My aim in this section is to find the biaxial strain in the (001) plane at which MgO2 (Pa-3) attains a maximum zone-centre phonon frequency without LO shift of 925 cm⁻¹, to within 1 cm⁻¹. The calculations were done with PBEsol+D3(BJ), using the unnamed code. Calculations are available only at the following settings: -1.5, -1, -0.5 and 0 %.

I started the search at 0 %, where the value comes out as 914 cm⁻¹. I began at one end of the range of settings, and the result there was too low. All remaining candidates lie on the opposite side, so the second run uses −1 %. It gives 922 cm⁻¹. Drawing a straight line through the two most recent points, I expect the target at about −1.38 %. The nearest setting I can use is −1.5 %, giving 925 cm⁻¹. With this result inside the tolerance, no further runs are needed. The search took three runs.